Here we want to know what biaxial strain in the (100) plane brings the mean nearest-neighbour distance of Ca3Zr3Sn2C2 (P-4m2) to 2.516 Å, within a tolerance of 0.001 Å. Each step is a calculation with SevenNet-0 using SevenNet. In this tutorial, the only settings we can run are -1, -0.5, 0, +0.5 and +1 %.

As a first run, we take 0 %. This gives 2.518 Å.

So far the value is too high. Since stretching a crystal usually moves its atoms apart, the next setting should lie on the side this points to, so we try -0.5 %. It gives 2.512 Å. Since -0.5 % and 0 % are neighbouring settings and their results lie on opposite sides of 2.516 Å, there is nothing in between to try, and neither result is within the tolerance. The best we can report is 0 %, with 2.518 Å. Linear interpolation between the two gives about -0.17 % as the point where the target would be reached.